The aim is to set the biaxial strain in the (0001) plane so that CrMo7N8 (P3m1) reaches a mean nearest-neighbour distance of 2.106 Å, to within 0.001 Å. Calculations with PBEsol in Quantum ESPRESSO are used for this. Calculations can be run at 0, +1.2, +2.4 and +3.6 %, and at no other setting.

Run one, at 0 %, returns 2.098 Å. So far the value is too low. Since stretching a crystal usually moves its atoms apart, the search moves to +2.4 %. The result is 2.106 Å. The target is met, so the search finishes.